This search looks among 13 crystals of space group R-3m for one with an effective electron mass of 0.39 mₑ, within 0.02 mₑ. Candidates are calculated one by one with PBE in SIESTA. We start from known values of the minimum direct gap. Earlier calculations give them for all candidates, as listed below.

| candidate | minimum direct gap (eV) |
|---|---|
| AlBN2 | 3.3 |
| YCuO2 | 2.8 |
| Cs4HfSnI12 | 0.4 |
| AlCuSe2 | 1.6 |
| SrCdF4 | 4.4 |
| Sr2BIN2 | 3.0 |
| BaSnS2 | 1.4 |
| YAl4N5 | 1.4 |
| MgGeN2 | 2.4 |
| ScGaN2 | 2.6 |
| K2Sn2O3 | 1.3 |
| NaLiP2F12 | 6.9 |
| CaCN2 | 4.3 |

For crystals of space group R-3m, earlier results link the minimum direct gap and the effective electron mass. A larger minimum direct gap mostly means a larger effective electron mass. The choice of candidates follows this rule. For AlCuSe2, the first candidate, the calculated effective electron mass is 0.15 mₑ. This is too low, so the next candidate has a larger minimum direct gap: CaCN2, with 4.3 eV. It gives 0.60 mₑ. A straight line through the last two points suggests a minimum direct gap of about 3.0 eV. The candidate left that comes nearest is Sr2BIN2, with 3.0 eV. It gives 0.37 mₑ. The result is close enough to the target of 0.39 mₑ. This crystal is the answer, found after three runs.